### Screening single layers for their electron affinity

Using SCAN in VASP, we calculate the electron affinity of 12 single layers one by one until a value of 2.81 eV, within 0.10 eV, is found. The geometries entering these calculations come from an earlier relaxation with rev-vdW-DF2. The following table gives the band gap for each candidate. All values come from earlier calculations.

```
candidate	band gap (eV)
SnO	2.9
Sn2AsBr	0.7
MoO3	1.9
GeBi2Te4	1.1
SnPbO2	2.9
WS2	1.9
SnSe	1.1
GeC	2.3
Sb4Te3Se3	0.7
WMoTe4	1.2
BN	5.2
CrBr3	2.5
```

Earlier results for single layers show that those with a larger band gap mostly have a smaller electron affinity. We use this to guide the choice among the candidates. The search opens with GeBi2Te4, which gives 4.20 eV. Since the value is too high, we choose GeC, which has a larger band gap of 2.3 eV. The calculation yields 2.77 eV. This is close enough to the target of 2.81 eV, so this is the crystal we set out to find.